The task is to identify which of 9 crystals that contain nickel has a density of states near the Fermi level of 0.288 states/eV per atom within 0.008 states/eV per atom. Candidates are calculated one after another with HSE06, using the unnamed code.

The following table lists the mean nearest-neighbour distance of the candidates as determined in earlier calculations.

| candidate | structure | mean nearest-neighbour distance (Å) |
|---|---|---|
| TaNi | P4/nmm | 2.57 |
| ZrNi2Si2 | I4/mmm | 2.38 |
| NbNi2Si2 | I4/mmm | 2.33 |
| FeNi3 | Cu3Au type | 2.52 |
| NiSn | NiAs type | 2.56 |
| InNi3N | Pm-3m | 2.07 |
| TaNi2Si2 | I4/mmm | 2.33 |
| NiPdGe2 | P2_1/m | 2.39 |
| HfNi2Si2 | I4/mmm | 2.37 |

Earlier results for crystals that contain nickel show that those with a larger mean nearest-neighbour distance mostly have a higher density of states near the Fermi level. This was used to guide the choice of candidates.

The search is started with ZrNi2Si2, which gives 0.359 states/eV per atom. This result is too high, so a crystal with a smaller mean nearest-neighbour distance is taken next: NbNi2Si2, with a mean nearest-neighbour distance of 2.33 Å. It gives 0.289 states/eV per atom. This is within the tolerance of the target, 0.288 states/eV per atom, and this crystal is therefore identified as the one sought. The search ended after two runs.